Searching crystals of space group P2_13 for a given density

We look among 10 crystals of space group P2_13 for one whose density is 8.9 g/cm³, to within 0.3 g/cm³. Each candidate is calculated separately with PET-OMAD-S in UPET 0.3.1.

For each candidate we already have the mean atomic mass:

| candidate | mean atomic mass (u) |
|---|---|
| PdSi | 67.25 |
| PtAsN | 94.67 |
| GaPt | 132.40 |
| PtSi | 111.58 |
| AlAg | 67.43 |
| NiSi | 43.39 |
| TiSO | 31.98 |
| RhSn | 110.81 |
| CrSi | 40.04 |
| SnSO | 55.59 |

The choice is guided by earlier results for crystals of space group P2_13, in which a higher mean atomic mass mostly meant a higher density.

First candidate: NiSi. Its density comes out at 6.5 g/cm³.

The value falls short. A higher mean atomic mass should help, so AlAg, at 67.43 u. It gives 6.9 g/cm³.

The result is below the target, so we move to a higher mean atomic mass. PtAsN has 94.67 u and gives 11.9 g/cm³.

So this is where the search stops. Going by the results so far and the rule we used to pick candidates, the crystal we want should have a mean atomic mass between 67.43 u and 94.67 u. None of the untried candidates falls in that range. The closest we got was AlAg's, at 6.9 g/cm³.